This search sought the biaxial strain in the (010) plane giving WMo3S8 (Imm2) a density of 5.83 g/cm³, within 0.02 g/cm³. All runs used PBE+D3(BJ) with VASP 6.6.1. Runs were possible only at -2, -1, 0, +1 and +2 %.

The first run, at +2 %, gave 5.63 g/cm³.

The last value came out too low. As stretching a crystal usually lowers its density, the appropriate side was clear, and 0 % produced 5.82 g/cm³. The result fell inside the tolerance, so no further runs were made. The search took two runs.